The aim is to find the pressure at which the shear modulus of LiH (rock salt) reaches 65 GPa, within 2 GPa. This is determined from PBEsol calculations in Quantum ESPRESSO. No runs can be made at settings other than 0, 5, 10 and 20 GPa.

The first run, at 0 GPa, gives 45 GPa.

Starting from an extreme setting gave a value that is too low. That leaves settings on one side only, and the next run, with 5 GPa, gives 56 GPa.

A linear estimate based on the last two runs gives roughly 9.1 GPa. The next run uses 10 GPa, nearest to that, and yields 64 GPa.

The value falls inside the tolerance, which ends the search.